Using VASP 6.6.1 with mBJ, the band gap is calculated for one candidate at a time, to find which of 9 crystals that contain magnesium has a value of 4.935 eV, within 0.200 eV. The crystal structures used here had been relaxed beforehand with a different method, PBEsol.

Before the search starts, the mean atomic mass of each candidate is known. The values are given below.

```
candidate,structure,mean atomic mass (u)
LuYMgO4,I4mm,50.3
MgZnSi2O6,C2/c,24.2
MgCoF4,Cmmm,26.5
MgZnCd2S4,P3m1,55.3
Mg2Zn3S5,R3m,40.5
MgZn2Se3,P3m1,65.3
Mg2ZnCdSe4,P4mm,67.8
Rb4SrMgZn2F12,I4/mmm,40.6
MgZn2CdO4,P3m1,41.4
```

Among crystals that contain magnesium, the band gap has mostly been found to decrease as the mean atomic mass becomes higher in earlier results, so this helped decide which candidate to try next.

MgZnCd2S4 is calculated first, with a result of 2.903 eV. Since the result is below the target, a crystal with a lower mean atomic mass is chosen next. This is Rb4SrMgZn2F12, whose mean atomic mass is 40.6 u, and it gives 7.604 eV. A linear estimate points to a mean atomic mass of about 48.9 u. Among the remaining crystals, LuYMgO4 is closest (50.3 u). For it, 4.823 eV is found. The result is within the tolerance, which means this crystal is the answer, found after three runs.